Among 12 crystals of four elements, we seek one with an effective electron mass of 0.58 mₑ ± 0.03 mₑ, computing candidates in turn with PBE using SIESTA 5.4.2. All crystal structures had been relaxed with PBEsol prior to these calculations.

The band gap of each candidate is known from earlier calculations, as listed below.

| candidate | band gap (eV) |
|---|---|
| SiGeSnN4 (Pm) | 1.6 |
| SrCaZr2O6 (P4/mmm) | 3.3 |
| Na2H2SO (Pm) | 3.0 |
| Sr2HfSnO6 (I4/m) | 4.2 |
| KLaHf2O6 (P4/mmm) | 3.5 |
| NaAgBrCl (P3m1) | 2.2 |
| ZnSnBi2O6 (R3) | 3.1 |
| Hf2GeSnO8 (Cmmm) | 1.8 |
| Zn2In2CdO6 (R3m) | 0.3 |
| Mg3GaInO6 (R3m) | 2.2 |
| HfSnPb2O6 (P4/mmm) | 2.4 |
| YTaSi2O8 (I-4m2) | 3.4 |

For crystals of four elements, earlier results link a larger band gap mostly to a larger effective electron mass. This guides the selection. For Mg3GaInO6, the first candidate, the effective electron mass is 0.29 mₑ. The value is too low. Na2H2SO, with a larger band gap (3.0 eV), gives 0.39 mₑ. The result falls short of the target. Next is KLaHf2O6, with a larger band gap of 3.5 eV, which yields 0.56 mₑ. This is the crystal sought, found after three runs.